Here we search 10 crystals of space group Pmm2 that contain phosphorus for a maximum zone-centre phonon frequency without LO shift of 300.5 cm⁻¹ within 9.0 cm⁻¹. We run GFN1-xTB calculations in tblite 0.8.0, one candidate after the other. The following table gives the mean nearest-neighbour distance for each candidate, as obtained in earlier calculations.

```
candidate  mean nearest-neighbour distance (Å)
Ga4As3P                                   2.47
Al3Ga3P5N                                 2.34
Al3BAs2P2                                 2.28
Al6AsP5                                   2.39
Al8AsP7                                   2.40
Al2InAuP4                                 2.40
B3AsP2                                    1.99
Al8As7P                                   2.40
Al3SbAsP3                                 2.41
In3BAs2P2                                 2.31
```

We can use what is known about crystals of space group Pmm2 that contain phosphorus. In earlier results, those with a larger mean nearest-neighbour distance mostly had a lower maximum zone-centre phonon frequency without LO shift, and we choose the next candidate accordingly.

Our first calculation is for Al8As7P, with a result of 406.6 cm⁻¹. Too high. We therefore choose Ga4As3P, with a larger mean nearest-neighbour distance of 2.47 Å, and obtain 304.3 cm⁻¹. So this crystal fits the target within the tolerance, and we stop here.